Calculations at the PBE level in VASP 6.6.1 are used here to find, one by one, which of 13 films with (001) faces has an ionisation energy of 4.02 eV, within 0.20 eV. Earlier calculations already provide mean nearest-neighbour distance for all candidates, summarised in this table.

| candidate | crystal structure | film | mean nearest-neighbour distance (Å) |
|---|---|---|---|
| SiGeO4(001) | P2/c | 9.3 Å | 1.73 |
| TaNO(001) | P2_1/c | 7.7 Å | 1.95 |
| MgWO4(001) | P2/c | 7.5 Å | 1.86 |
| YN(001) | rock salt | 22.1 Å | 2.41 |
| HfO2(001) | rutile | 4.9 Å | 2.00 |
| SrLaI4(001) | C2/c | 6.2 Å | 3.24 |
| MgC2(001) | I4/mmm | 14.1 Å | 1.57 |
| ZrO2(001) | I4_1/amd | 10.8 Å | 2.08 |
| CaC2(001) | Cmcm | 9.5 Å | 1.74 |
| NiWO4(001) | P2/c | 9.9 Å | 1.86 |
| ZnP2(001) | P2_1/c | 11.2 Å | 2.23 |
| Si3GeO8(001) | Immm | 9.2 Å | 1.77 |
| CaO(001) | rock salt | 14.5 Å | 2.39 |

For films with (001) faces, earlier results indicate that ionisation energy mostly falls where mean nearest-neighbour distance is larger. The search uses this to pick candidates.

For the first candidate, NiWO4(001), the ionisation energy comes out at 6.61 eV. Since the result is too high, YN(001) is chosen next for its larger mean nearest-neighbour distance of 2.41 Å, and it gives 3.24 eV. Next, ZnP2(001) is chosen, since its mean nearest-neighbour distance of 2.23 Å lies nearest to the 2.28 Å given by a straight line through the last two results. It gives 5.14 eV. From the last two results, a straight line points to a mean nearest-neighbour distance of about 2.34 Å. Closest to that is CaO(001), with 2.39 Å, which gives 4.06 eV. That matches 4.02 eV closely enough, so the search stops after four runs.